SrHfCuO4 (I4mm): the pressure is sought at which the mean nearest-neighbour distance equals 2.0390 Å within 0.0010 Å. Runs use PBEsol in VASP. The available settings are limited to 0, 2.5, 5, 7.5 and 10 GPa.

At 5 GPa the result is 2.0315 Å.
The value is too low. Since pressure usually brings the atoms closer together, the next setting is 0 GPa, which gives 2.0463 Å.
By a linear estimate the target lies at about 2.5 GPa. The next run is at the nearest available setting, 2.5 GPa: 2.0387 Å.
The result lies within tolerance. Total: three runs.